Picking out one of the crystals of space group R3m that contain platinum by its minimum optical phonon frequency

Using PBEsol in the unnamed code, we calculate the minimum optical phonon frequency of 8 crystals of space group R3m that contain platinum one at a time until one reaches 76.7 cm⁻¹, within 0.6 cm⁻¹.

Earlier calculations give the volume per atom of each candidate:

| candidate | volume per atom (Å³) |
|---|---|
| PtSn3SeS7 | 23.01 |
| Sr2AgPt | 33.72 |
| Sr2LiPt | 31.44 |
| Sr2CdPt | 34.76 |
| Sr2HgPt | 34.81 |
| Ti2Pt2SiGe | 16.94 |
| SrZnGaPt | 22.14 |
| Sr2ZnPt | 31.98 |

The choice follows a trend seen in earlier results for crystals of space group R3m that contain platinum. Those with a larger volume per atom mostly have a lower minimum optical phonon frequency. We start with PtSn3SeS7, whose minimum optical phonon frequency comes out at 62.5 cm⁻¹. We need a higher value, so we choose Ti2Pt2SiGe, with a smaller volume per atom of 16.94 Å³. Its result is 89.8 cm⁻¹. We need a lower value, so we choose SrZnGaPt, with a larger volume per atom of 22.14 Å³. Its result is 76.3 cm⁻¹. This crystal meets the requirement, and we end the search.